The target is a minimum direct gap of 2.62 eV ± 0.02 eV for GaAlP2 (P3m1). The required pressure is found from G0W0@PBE runs in VASP 6.6.1. All crystal structures had been relaxed with PBEsol prior to these calculations. Calculations are available only at 0, 2, 4 and 8 GPa.

The first run, at 0 GPa, gives 2.51 eV. The first run, at an extreme setting, gave a value too low, so only settings on one side remain. 2 GPa is next and gives 2.62 eV. This is within tolerance of the target, and no further runs are needed.